Target maximum zone-centre phonon frequency without LO shift of AlN (wurtzite) and the corresponding biaxial strain in the (0001) plane

We require the biaxial strain in the (0001) plane that brings the maximum zone-centre phonon frequency without LO shift of AlN (wurtzite) to 713 cm⁻¹ (tolerance 2 cm⁻¹). Runs were made with Quantum ESPRESSO at the PBE level. Runs are limited to -2, -1, 0, +1 and +2 %, and no intermediate settings are available.

The initial run was made at 0 % and gave 706 cm⁻¹.
The result falls short of the target, but one run cannot show the trend. A second run at +2 % gives 693 cm⁻¹.
Drawing a straight line through the two most recent results puts the target near -1.1 %. At -1 %, the closest available setting, the result is 714 cm⁻¹.
That lies within tolerance, and no further runs are needed.

All calculations referred to above are set out below in the order performed.

| strain (%) | max. phonon at Γ, no LO shift (cm⁻¹) |
|---|---|
| 0 | 706 |
| 2 | 693 |
| -1 | 714 |